For SiC (zinc blende), the biaxial strain in the (001) plane is varied until the band gap reaches 1.24 eV within 0.02 eV. Each run is a PBE calculation in FLEUR. Before these calculations, the crystal structures had been relaxed with PBEsol. At present, the runs are limited to 0, +0.5, +1 and +1.5 %.

Starting at 0 % gives a value of 1.36 eV. With the first run at an extreme setting and a result above the target, there is no room to go further out. The search continues with +0.5 % and obtains 1.28 eV. That step moved in the right direction without reaching the target. A run at +1.5 %, further on, gives 1.11 eV. The target lies between the results at +0.5 % and +1.5 %, so the next run is at +1 %, between the two. It gives 1.19 eV. The search ends without a match. Results for the neighbouring settings +0.5 % and +1 % enclose the target of 1.24 eV, yet both fall outside the tolerance. Of the two, +0.5 % comes closest, at 1.28 eV. Linear interpolation places the target at about +0.72 %.